For Cd2Pb3Se5 (C2/m), the biaxial strain in the (001) plane is sought at which a density of 8.08 g/cm³ is obtained, with a tolerance of 0.02 g/cm³. All runs were carried out with PBEsol in GPAW. The set of settings for which runs are possible is limited to -2, -1, 0, +1 and +2 %.

A first run at 0 % gives 7.97 g/cm³. It is known that stretching a crystal usually lowers its density. With the value so far too low, −2 % was therefore calculated next, giving 8.17 g/cm³. The last two runs define a straight line that meets the target near −1.1 %. The closest setting that can be used is −1 %, which gives 8.07 g/cm³. This is within the tolerance of the target, 8.08 g/cm³, and the search was ended after three runs.